**Search among crystals that contain nitrogen for a given transverse speed of sound**

This entry seeks a crystal with a transverse speed of sound of 5.9 km/s, within 0.1 km/s, among 11 crystals that contain nitrogen. Each candidate is calculated in turn with PET-MAD-S 1.6, using UPET. For all candidates the mean atomic mass is available in advance:

| candidate | structure | mean atomic mass (u) |
|---|---|---|
| ZrMo3N4 | P-6m2 | 54 |
| Y4AlGa3N8 | P-4 | 44 |
| Sc3GaN4 | Pmmm | 33 |
| TaNbAsN | Cm | 91 |
| HfTi2MoN4 | Pmm2 | 53 |
| NbMoN2 | Pnnm | 54 |
| Si3Ge3N8 | C2 | 30 |
| ScAlGaN3 | P3m1 | 31 |
| Mg2AuN | R3m | 65 |
| Si3CN4 | Pm | 19 |
| Al2InB3N6 | Cm | 24 |

Among crystals that contain nitrogen, a higher mean atomic mass has mostly gone with a lower transverse speed of sound in earlier results, and the choice is guided by this. The search begins with ZrMo3N4, which gives 4.4 km/s. The value lies below the target, so Al2InB3N6, whose mean atomic mass of 24 u is lower, is calculated next, giving 5.1 km/s. The result falls short of the target. The next candidate is therefore Si3CN4, whose mean atomic mass is lower at 19 u, and it yields 5.9 km/s. The result falls within the tolerance of the target, so this is the crystal being sought.